Runs with rev-vdW-DF2 in VASP 6.6.1 are used to find the biaxial strain in the (0001) plane at which NbSbBr (P-6m2) has a volume per atom of 23.37 Å³, to within 0.03 Å³. Calculations are available only at the following settings: -1, -0.5, 0, +0.5 and +1 %.

The search begins at 0 %, which gives 23.53 Å³. It is known that stretching a crystal usually gives it more volume. With the current value too high, the next run therefore uses -1 % and returns 23.22 Å³.

A linear estimate based on the last two runs gives about -0.52 %. Taking the nearest available setting, -0.5 %, the result is 23.38 Å³. This is within the tolerance, and the search ends after three runs.

The complete record of these runs follows, arranged in the order in which they were performed.

| strain (%) | volume per atom (Å³) |
|---|---|
| 0 | 23.53 |
| -1 | 23.22 |
| -0.5 | 23.38 |